Adjusting biaxial strain in the (110) plane to bring CdTe (zinc blende) to a target density

Question: at which biaxial strain in the (110) plane does the density of CdTe (zinc blende) reach 5.83 g/cm³, within 0.01 g/cm³? I answer it with PBEsol calculations in Quantum ESPRESSO. The settings available to me are -1.5, -1, -0.5 and 0 %, and no others.

First run at 0 %: 5.80 g/cm³.

The last result is too low, and stretching a crystal usually lowers its density. I therefore chose -1 % as the next setting. Result: 5.86 g/cm³.

Drawing a straight line through the last two results, I expect the target near -0.50 %. I run the closest setting, -0.5 %, and get 5.83 g/cm³.

This is close enough to 5.83 g/cm³, and the search ends.